For WSe2 (P6_3/mmc), the question is which strain along [0001] under uniaxial stress gives a density of 9.83 g/cm³ within 0.02 g/cm³. Each run is a PET-OMat-S+D3(BJ) calculation in UPET. The entries for this crystal cover -4.5, -3, -1.5 and 0 % and no other settings.

Starting at 0 %, the run gives 9.46 g/cm³. The value so far is too low. Since stretching a crystal usually lowers its density, the next run uses -1.5 %, which gives 9.58 g/cm³. Drawing a straight line through the last two runs puts the target near -4.6 %. The closest available setting is -4.5 %, which gives 9.82 g/cm³. This is within the tolerance of the target, and the search ends after three runs.